The goal is the biaxial strain in the (001) plane at which GaInHgTe4 (I-4) has a volume per atom of 35.87 Å³, to within 0.04 Å³. Each run uses PBE in the unnamed plane-wave code. Runs are possible only at 0, +0.75, +1.5 and +2.25 %.

Start at +2.25 %. This gives 36.59 Å³.

So far the result is too high. We know that stretching a crystal usually gives it more volume. That points to +0.75 %, which gives 36.13 Å³.

The linear estimate from the last two runs is about -0.10 %. We take 0 %, the nearest available, and obtain 35.88 Å³.

This meets the target, 35.87 Å³, within the tolerance. The search took three runs.